We now ask which of 10 crystals that contain phosphorus has a band gap of 0.547 eV, within 0.090 eV, calculating the band gap for one candidate at a time with HSE06 in VASP 6.6.1. All crystal structures had first been relaxed with PBEsol, and the calculations were then carried out on those structures.

The table below lists the mean atomic mass of every candidate, which is known in advance.

| candidate | structure | mean atomic mass (u) |
|---|---|---|
| NaPF6 | Fm-3m | 21.0 |
| AlGaPN | P3m1 | 35.4 |
| Cs4P3Cl3 | Cm | 73.1 |
| CdSnSbP | R3m | 96.0 |
| BeGeAsP | I2_12_12_1 | 46.9 |
| La2PSe | P4/mmm | 96.9 |
| AlP | zinc blende | 29.0 |
| Al3In3Sb2As2P2 | Cm | 73.4 |
| ZnSnAsP | P3m1 | 72.5 |
| Ga2InP3 | P3m1 | 57.9 |

For crystals that contain phosphorus, earlier results suggest that the mean atomic mass and the band gap tend to move in opposite directions: a higher mean atomic mass mostly comes with a smaller band gap. This helps us choose among the candidates.

We start with La2PSe, whose band gap comes out as 0.000 eV. To raise the result, a candidate with a lower mean atomic mass is selected: CdSnSbP (96.0 u), giving 0.576 eV. That falls within the tolerance, so the search ends here with this crystal after two runs.